We want to find the number of layers at which HfSeS (P-3m1) has an electron affinity of 5.095 eV, allowing a tolerance of 0.005 eV. The calculations use PBE+D3(BJ) in GPAW. Only the settings 1, 2, 3 and 4 layers were available for the runs.

The first run, at 4 layers, gives 5.108 eV. Since the value from the first run is too high and that run already used the end of the range, every remaining candidate lies on one side. The next candidate, 2 layers, gives 5.060 eV. The values at 2 layers and 4 layers lie on opposite sides of the target, so 3 layers is chosen next. The result is 5.096 eV. After three runs, the setting 3 layers gives 5.096 eV and satisfies the target.